The aim was to identify, among 13 crystals that contain germanium, a crystal whose elastic constant C13 equals 156.4 GPa to within 1.0 GPa. Calculations at the PBE+D3(BJ) level were run with VASP 6.6.1 for one candidate at a time. The table below gives the volume per atom of each candidate, as obtained in earlier calculations.

| candidate | structure | volume per atom (Å³) |
|---|---|---|
| SiGeS4 | P-4m2 | 21.2 |
| CdGeBr6 | R3 | 29.6 |
| GeSnSe3S | P3m1 | 23.2 |
| GeS2 | I-42d | 22.9 |
| GeSeS | P-3m1 | 20.8 |
| GeSeS | P6_3mc | 20.8 |
| CdGeCl6 | R3 | 25.3 |
| LaYGeI2 | R3m | 34.0 |
| GeSn3Se4S4 | P3m1 | 23.2 |
| Ge2Se3S | P3m1 | 21.5 |
| GeSnSe2S2 | P3m1 | 22.4 |
| CoAg2GeO4 | P-3m1 | 12.8 |
| GeO2 | P4_2/mnm | 9.6 |

In earlier results for crystals that contain germanium, candidates with a larger volume per atom mostly showed a lower elastic constant C13. The search is directed accordingly. The calculations began with SiGeS4, whose elastic constant C13 came out as 11.1 GPa. The value falls short of the target. Accordingly, CoAg2GeO4, whose volume per atom is smaller at 12.8 Å³, was calculated next and yielded 28.9 GPa. Since the last result was too low, a candidate with a smaller volume per atom was taken. For GeO2 (9.6 Å³), 155.8 GPa was obtained. This crystal meets the tolerance and is recorded as the result of the search, which required three runs.